Which strain along [111] under uniaxial stress gives Cu (fcc) a density of 9.174 g/cm³, within 0.009 g/cm³? Runs with r2SCAN in the unnamed code are used to find it. Runs are available only at 0, +1, +2 and +3 %.

Starting at +2 %, the calculation gives 9.147 g/cm³. So far the result is too low. Because stretching a crystal usually lowers its density, the search moved to +1 %. That run gave 9.193 g/cm³. No available setting reaches 9.174 g/cm³ within the tolerance. The bracketing neighbours are +1 % and +2 %. The closest result is 9.193 g/cm³, from +1 %. A straight line through both results crosses the target at roughly +1.4 %.